Solution sheet: effective electron mass of crystals of space group P-43m that contain antimony

Goal: an effective electron mass of 1.59 mₑ, within 0.07 mₑ. Candidates: 14 crystals of space group P-43m that contain antimony. Method: PBEsol in VASP 6.6.1, one candidate per run. Earlier calculations provide the band gap. The table shows it for each candidate.

```
candidate    band gap (eV)
Al3InSb4               0.8
Y3ScPt4Sb4             0.5
Hf4CoIr3Sb4            1.2
Al4Sb3As               0.7
Al3GaSb4               0.4
Zr4CoIr3Sb4            1.3
Al4SbP3                0.4
Al4Sb3P                0.8
Zr4Co4Bi3Sb            1.0
Ta4Fe4Bi3Sb            0.9
YSc3Pt4Sb4             0.6
B4Sb3P                 0.8
Ti4CoIr3Sb4            0.9
Zr4Co4BiSb3            1.0
```

The rule for crystals of space group P-43m that contain antimony is simple. A larger band gap mostly comes with a larger effective electron mass. So band gap guides the search.

1. Al4Sb3As is calculated first. Its effective electron mass is 0.17 mₑ.
2. That is too low. So a crystal with a larger band gap is next: Hf4CoIr3Sb4, with 1.2 eV. It gives 1.79 mₑ.
3. The result is above the target. We pick a crystal with a smaller band gap. This is Zr4Co4BiSb3, at 1.0 eV. It gives 1.65 mₑ.

This crystal matches the target. The search ends.